This section describes a search over 16 films that contain germanium. The target is an electron affinity of 3.58 eV, with a tolerance of 0.10 eV, and each electron affinity is computed with LDA in CP2K, one candidate at a time.

For each candidate, the band gap from earlier calculations is listed here.

| candidate | crystal structure | film | band gap (eV) |
|---|---|---|---|
| Mg2ZnGeO4(110) | – | 8 Å, Ge at the surface | 1.98 |
| GeSnTeSe(11-20) | R3m | 6.3 Å | 0.40 |
| Si3Ge(100) | Fmm2 | 9.7 Å, H-capped | 0.98 |
| Si2Ge(11-20) | P3m1 | 3.9 Å, H-capped | 2.16 |
| SiGe(0001) | P-6m2 | 12.9 Å, H-capped | 0.69 |
| Ge3N4(0001) | P6_3/m | 4.6 Å | 0.58 |
| Si2Ge3Sn(010) | Imm2 | 18.0 Å, H-capped | 0.50 |
| Ge3TeSeS(010) | Cm | 9.9 Å | 0.68 |
| Ge3Sn(11-20) | R3m | 8.3 Å, H-capped | 0.93 |
| Si2Ge2SnC(100) | Imm2 | 3.6 Å | 0.93 |
| Ge2SnN4(010) | P2_1/m | 4.8 Å | 0.21 |
| Zn2Ge2As3P(110) | – | 8 Å, P at the surface | 0.45 |
| SiGe2Sn(110) | I-42d | 6.3 Å, H-capped | 1.45 |
| Sc2GeTe3Se(100) | Imm2 | 8.6 Å | 0.31 |
| HgGeSb2(11-20) | R3m | 4.5 Å | 0.48 |
| SiGeO4(100) | P-42_1m | 6.5 Å | 3.24 |

In films that contain germanium, as earlier results show, the electron affinity mostly decreases as the band gap becomes larger. This served as our guide in the search.

1. We start with Sc2GeTe3Se(100), which gives 4.50 eV.
2. The result is above the target. We therefore pick Si3Ge(100), whose band gap is larger at 0.98 eV, and obtain 3.52 eV.

With 3.52 eV, Si3Ge(100) is within tolerance, so it is the answer. In total we needed two runs.